Picking a crystal from crystals that contain vanadium by its density

The question is which of 12 crystals that contain vanadium has a density of 3.96 g/cm³, within 0.10 g/cm³. I calculated candidates one at a time using PBE+D3(BJ) in VASP 6.6.1. Known mean atomic mass of the candidates:

| candidate | mean atomic mass (u) |
|---|---|
| VBiC2 (R3m) | 71.0 |
| VMoSe2S2 (P-6m2) | 61.5 |
| V2TeSe3 (Pmn2_1) | 77.7 |
| TaVMo2O11 (R3m) | 40.0 |
| Nb3VSe8 (P3m1) | 80.1 |
| LiVNCl (P-6m2) | 26.8 |
| VInTe4 (P-6m2) | 112.7 |
| VSnSe4 (P2/m) | 80.9 |
| VGaTe4 (P-6m2) | 105.2 |
| VAlTe4 (P-6m2) | 98.1 |
| VSn3Se2S6 (P2/m) | 63.1 |
| VMoTeSeS2 (P3m1) | 69.6 |

The choice follows a trend seen earlier among crystals that contain vanadium, where a higher mean atomic mass mostly goes with a higher density. The first candidate is Nb3VSe8, and its density comes out as 6.56 g/cm³. Too high. I moved to LiVNCl, whose mean atomic mass is lower at 26.8 u, and got 3.94 g/cm³. This is the crystal I was looking for, so the search ends here.